Search over 8 crystals of four elements for a maximum zone-centre phonon frequency without LO shift of 515.31 cm⁻¹ within 20.00 cm⁻¹. Method: SevenNet-l3i5 in SevenNet, one candidate per run.

The table lists the volume per atom of every candidate, as known from earlier calculations.

```
candidate    structure  volume per atom (Å³)
Sr2ScNbO6       P4/mmm                 13.79
NiCu2AuSn4        P3m1                 19.74
SnPbSeO2        P4/mmm                 18.85
ScAl5WO12           P1                  9.82
PdPt3Si2Ge2         Pm                 16.17
Sc2GaAs2P        P-6m2                 24.78
NbW3Si6Ge2        C2/m                 14.43
HfWCN           P4/mmm                 11.41
```

For crystals of four elements, earlier results link a larger volume per atom mostly to a lower maximum zone-centre phonon frequency without LO shift. The next candidate is picked accordingly. First: NiCu2AuSn4, giving 202.30 cm⁻¹. Too low. Next is HfWCN, whose volume per atom is smaller (11.41 Å³). Result: 511.76 cm⁻¹. This crystal is therefore the answer, found after two runs.